We want the shortest interatomic distance of Pt (fcc) to equal 2.781 Å, within 0.001 Å. The setting we vary is the biaxial strain in the plane normal to [001]. Each run is an r2SCAN calculation in the unnamed plane-wave code. Keep in mind that only a few settings are available. They are 0, +0.5, +1, +1.5, +2, +2.5 and +3 %.

We begin at 0 %. The first run gives 2.787 Å.

The first run sat at one end of the range of settings, and its result came out too high. That leaves settings on one side only. The next run, at +1.5 %, gives 2.778 Å.

Let us use a straight line through the last two results. It suggests about +1.00 %. The closest setting we can run is +1 %. The result there is 2.781 Å.

That is what we wanted. The target of 2.781 Å is reached within the tolerance, and the search ends after three runs.